The task is to find, among 9 crystals with the wurtzite structure, a crystal whose elastic constant C44 is 9.66 GPa within 1.00 GPa. Each candidate is computed in turn with SevenNet-l3i5+D3(BJ) in SevenNet.

For each candidate, the volume per atom from earlier calculations is listed here.

```
candidate  volume per atom (Å³)
CdSe                       28.8
ZnO                        12.2
InAs                       28.5
ZnS                        19.5
SiC                        10.3
CdTe                       34.8
AlAs                       22.8
CdS                        25.3
GaAs                       22.9
```

Earlier results for crystals with the wurtzite structure show that those with a larger volume per atom mostly have a lower elastic constant C44. This guides the choice of the next candidate.

To start, we take GaAs, which gives 21.91 GPa. Too high, then. Next is CdS, whose volume per atom of 25.3 Å³ is larger, and it yields 10.77 GPa. To bring the result down, the search picks a crystal with a larger volume per atom: InAs (28.5 Å³). It gives 18.68 GPa. Against the rule of thumb, the result for InAs moved away from the target, so volume per atom is not all that counts. The search continues. To bring the value down, CdSe is calculated (volume per atom 28.8 Å³, larger): 10.20 GPa. This is the crystal we were looking for, so the search ends.